Here we search for the pressure that brings the lattice parameter c of Ga2Cd2O5 (P-3m1) to 12.59 Å, to within 0.04 Å. Each trial is a calculation with rev-vdW-DF2 in VASP 6.6.1. Only 0, 2, 4 and 6 GPa are available as settings for the runs, and any answer must be chosen from among them.

We begin with a first run at 0 GPa, which gives 12.68 Å. Since the result so far is too high and since pressure usually shortens the lattice parameters, the sensible next step is 4 GPa. Running it gives 12.33 Å.

The target now lies between the results at 0 GPa and 4 GPa, so the next run is at 2 GPa, which lies between them. It gives 12.47 Å. No setting hits the target 12.59 Å within the tolerance. It lies between the results for 0 GPa and 2 GPa, two neighbouring settings, and 0 GPa is the nearer of them, with 12.68 Å. A straight line between those two results would meet the target at about 0.9 GPa.